# Setting the strain along [001] under uniaxial stress to obtain a given density for FeNiPt2 (P4/mmm)

For FeNiPt2 (P4/mmm), we search for the strain along [001] under uniaxial stress that gives a density of 15.42 g/cm³, within 0.01 g/cm³, using PBE as implemented in VASP 6.6.1. We compute this quantity only at -2.4, -1.2, 0, +1.2 and +2.4 %.

The search begins at 0 %, which yields 15.30 g/cm³. Because stretching a crystal usually lowers its density and the present value is too low, we choose −1.2 % as the next setting. It gives 15.36 g/cm³. A linear estimate from the last two runs puts the target near −2.4 %, so we run at −2.4 %, the closest available setting, and obtain 15.42 g/cm³. This result lies within the tolerance, and the search ends.